## Finding the biaxial strain in the (001) plane that gives TaNbO5 (Pm) a chosen band gap

The aim is to find the biaxial strain in the (001) plane at which TaNbO5 (Pm) has a band gap of 1.85 eV, to within 0.03 eV. Each trial setting is calculated with r2SCAN using VASP 6.6.1. The structures were not relaxed with the method used for these calculations. They come from an earlier relaxation with PBEsol. Runs are available at -2, -1, 0, +1 and +2 % and at no other settings.

The search opens with a run at -2 %, which gives 2.60 eV. With the first run at a limit of the range and its value too high, the remaining choices all lie on one side. The run at 0 % yields 2.19 eV. Drawing a straight line through the last two points puts the target near +1.7 %. We run the closest available setting, +2 %, and obtain 1.87 eV. This is within the tolerance, so the search is complete.